At which biaxial strain in the (111) plane does the volume per atom of SrZrO3 (cubic perovskite) come to 14.54 Å³ within 0.02 Å³? This was determined from a series of rigid-ion Morse calculations performed with LAMMPS. Runs are available at 0, +1, +2 and +3 % and at no other settings.

The initial setting of +3 % results in 14.84 Å³. Because stretching a crystal usually gives it more volume, a result that is too high points towards +2 %. The calculation at that setting gives 14.69 Å³.

From the last two runs, a linear estimate puts the target at approximately +1.0 %. At +1 %, the closest available setting, the value is 14.53 Å³. This lies within the tolerance, and the search ends here.